This search covers 9 crystals of space group P6_3/mmc that contain oxygen. The aim is a band gap of 2.81 eV, with a tolerance of 0.10 eV, and the band gap is computed with r2SCAN+rVV10 in VASP for one candidate at a time. Before these calculations, the structures had already been relaxed with PBEsol. The following table lists the mean atomic mass of each candidate, known before the search.

```
candidate  mean atomic mass (u)
LaScO3                     46.4
GaCuO2                     41.3
InCuO2                     52.6
NiAgO2                     49.6
GaInO3                     46.5
AlInO3                     38.0
Mg4Ga2O7                   26.8
ScGaO3                     32.5
ScInO3                     41.6
```

A useful guide comes from earlier results for crystals of space group P6_3/mmc that contain oxygen: where the mean atomic mass is higher, the band gap is mostly smaller. We started with GaCuO2, which gives 1.30 eV. Too low. We therefore moved to a lower mean atomic mass and took Mg4Ga2O7, with 26.8 u. It yields 3.15 eV. A linear estimate from the two most recent results gives a mean atomic mass of about 29.5 u. The nearest remaining crystal is ScGaO3, with 32.5 u, and it gives 2.75 eV. This crystal is the one we were looking for, so the search stops here.